The question is which pressure gives GeSe2 (I-42d) a lattice parameter a of 5.187 Å, with a tolerance of 0.020 Å. Runs with PET-MAD-S 1.6 in UPET settle it. Our calculations admit no settings other than 0, 2, 4, 6 and 8 GPa.

A first calculation at 2 GPa returns 5.565 Å. So far the value is too high. Given that pressure usually shortens the lattice parameters, the search turns to 6 GPa, where the calculation yields 5.230 Å. We continue in the same direction, since the last step does not go far enough, and run at 8 GPa. This gives 5.146 Å. The target 5.187 Å falls between the results for 6 GPa and 8 GPa, which neighbour each other among the settings. Since neither result lies within the tolerance, the search ends with 8 GPa as the closest setting, at 5.146 Å. A straight line between the two results reaches the target near 7.0 GPa.